# Finding the biaxial strain in the (001) plane that gives MgSn5O6 (P4mm) the wanted band gap

What we want is the biaxial strain in the (001) plane at which MgSn5O6 (P4mm) has a band gap of 0.424 eV, give or take 0.020 eV. To find it, we run LDA calculations in SIESTA. Here the choice is fixed in advance: a run is possible at -0.8, 0, +0.8 and +1.6 % and at no other setting.

At 0 %, the first calculation comes out at 0.356 eV. Since the value is below the target and one run doesn't show the direction, we add a second run at -0.8 %, which gives 0.243 eV. Drawing a straight line through these two points, the target falls at roughly +0.48 %. We go to +0.8 %, the closest setting we can use, and get 0.476 eV. So the search ends without a hit. 0 % and +0.8 % are neighbours, and 0.424 eV falls between their results, but neither is within the tolerance. The closer one is +0.8 %, at 0.476 eV. A straight line between the two reaches 0.424 eV at about +0.45 %.